# Volume per atom required for a target pressure in Se (Pm-3m)

At which volume per atom does the pressure of Se (Pm-3m) come to 4 GPa, within 1 GPa? Calculations with revPBE in VASP are used to answer this. Results can be obtained for 20.337, 21.261, 22.186, 24.034 and 24.959 Å³, and for no setting in between or beyond.

The search begins at 20.337 Å³, which gives 12 GPa. The last result is too high. Given that a smaller volume means a higher pressure, the search moves to 22.186 Å³. This setting yields 3 GPa. This run is within the tolerance. No further settings are tried.